We look for the biaxial strain in the (001) plane that brings the band gap of LaAlO3 (cubic perovskite) to 5.164 eV, with a tolerance of 0.020 eV. Each run uses HSE06@PBE in GPAW. All calculations use geometries relaxed beforehand with PBEsol. You can run the calculation only at 0, +0.8, +1.6 and +2.4 %.

Run one uses +1.6 % and returns 4.867 eV. That is too low, and one run does not show which way to go, so the second run uses +2.4 %. It gives 4.727 eV. Drawing a straight line through the last two results puts the target near −0.10 %. The run at 0 %, the nearest setting, gives 5.167 eV. The value is within the tolerance, and the search ends after three runs.

The following table gathers the runs described above, in the order in which they ran.

| strain (%) | band gap (eV) |
|---|---|
| 1.6 | 4.867 |
| 2.4 | 4.727 |
| 0 | 5.167 |